## Finding the strain along [0001] under uniaxial stress that gives TaSiC2 (P3m1) a desired volume per atom

For TaSiC2 (P3m1), the strain along [0001] under uniaxial stress is sought at which its volume per atom comes to 12.609 Å³, within 0.008 Å³, by means of PBE calculations performed with VASP 6.6.1. Calculations are available only at 0, +0.75, +1.5 and +2.25 %, so the answer can be given only in terms of these settings.

A first calculation at +1.5 % gives a value of 12.548 Å³. The value obtained so far is too low, and since stretching a crystal usually gives it more volume, the next run was placed at +2.25 %, which gave 12.605 Å³. This falls within the tolerance around the target of 12.609 Å³, so the search closes after two runs.